We require a crystal, from 14 crystals that contain oxygen, whose band gap is 3.4 eV (tolerance 0.1 eV). Each candidate is calculated in turn with CP2K 2026.2 at the PBE level. For each candidate, the formation energy from previous calculations is tabulated below.

| candidate | structure | formation energy (eV/atom) |
|---|---|---|
| Sc3BiSe2O4 | Amm2 | -2.36 |
| La2AlRuO6 | P4/mmm | -2.57 |
| RbScRu2O6 | P4/mmm | -1.40 |
| YNbGe2O8 | I-4 | -2.26 |
| NbAlO4 | P-4m2 | -2.59 |
| GaBiO3 | R32 | -1.22 |
| TiTaPb2O6 | P4/mmm | -2.25 |
| NbMoO5 | Amm2 | -2.22 |
| Ba3Sn2B6O16 | P-1 | -2.34 |
| Zr2Pb3O7 | I4/mmm | -2.14 |
| ZrTiO4 | C2/m | -3.22 |
| NbVTl6O8 | Amm2 | -1.51 |
| Sr2ZrHfO6 | Fm-3m | -3.34 |
| Mg4HfGeO8 | P3m1 | -2.50 |

Past results for crystals that contain oxygen suggest that a higher formation energy mostly means a smaller band gap, and this is used to guide the search.

We began with RbScRu2O6, which gives 0.0 eV. Next comes Sr2ZrHfO6, chosen for its lower formation energy of -3.34 eV/atom because the last result was too low, and it yields 3.5 eV. This crystal fits the target, and the search stops here.